Here the task is to pick, out of 11 crystals that contain vanadium, one whose degree of spin polarisation near the Fermi level is 54.01 %, within 3.00 %. Each candidate is run separately with LDA in CP2K 2026.2. All calculations start from structures already relaxed with PBE. The mean atomic mass is already known for every candidate, as listed below.

```
candidate  structure  mean atomic mass (u)
VMnBi2         P-3m1                   131
V2SeI2O         P4mm                    75
TiVO4          I-4m2                    27
VCo2Pb       Heusler                    94
Ca2VSbO6        I4/m                    35
V3Fe3Sn2       P-6m2                    70
VCo2Sn       Heusler                    72
VGaSiC          P3m1                    40
VBiO3           P4mm                    62
VO2         P4_2/mnm                    28
VGaGeC          P3m1                    51
```

The choice is guided by a trend seen in earlier results for crystals that contain vanadium: a higher mean atomic mass mostly goes with a lower degree of spin polarisation near the Fermi level.

1. I began with VBiO3 and got a degree of spin polarisation near the Fermi level of 82.16 %.
2. To bring the value down, VCo2Pb is next, as its mean atomic mass is higher (94 u). The result is 77.13 %.
3. That is too high, so a crystal with a higher mean atomic mass comes next: VMnBi2, whose mean atomic mass is 131 u. It gives 52.13 %.

Close enough: this is the crystal that was wanted.